### Biaxial strain in the (001) plane required for a target density in La2AlFeO6 (C2/m)

For La2AlFeO6 (C2/m), the biaxial strain in the (001) plane giving a density of 6.320 g/cm³, within 0.010 g/cm³, was sought. The runs used r2SCAN in VASP. Runs were available for 0, +1, +2 and +3 %, and only for these.

Starting at 0 %, the calculation returned 6.580 g/cm³. It is known that stretching a crystal usually lowers its density. With the value too high, +1 % was chosen next and gave 6.492 g/cm³. A linear estimate from the last two runs put the target at about +3.0 %. The run was made at +3 %, the closest setting available, and gave 6.316 g/cm³. With this the target of 6.320 g/cm³ was met within the tolerance, and the search stopped.

The runs described above are listed below in the order in which they were carried out.

```
strain (%)  density (g/cm³)
0                     6.580
1                     6.492
3                     6.316
```